## Biaxial strain in the (0001) plane needed for a target density in Rb3Sb (P6_3/mmc)

The question is which biaxial strain in the (0001) plane brings the density of Rb3Sb (P6_3/mmc) to 3.331 g/cm³, within 0.010 g/cm³. It is answered with PBEsol in VASP. Values are available at -2.4, -1.2, 0, +1.2 and +2.4 %. Other settings have no entries.

First run: at 0 %, 3.295 g/cm³. Because stretching a crystal usually lowers its density, a value that is too low calls for a move to -2.4 %. The run with -2.4 % gives 3.432 g/cm³. The runs at -2.4 % and 0 % are on either side of the target. A run at -1.2 % in between gives 3.363 g/cm³. No setting meets the target. -1.2 % and 0 % are neighbours, and the target of 3.331 g/cm³ lies between their results. Neither result is within the tolerance. The closest is -1.2 %, with 3.363 g/cm³. A straight line between the two results reaches 3.331 g/cm³ at about -0.6 %.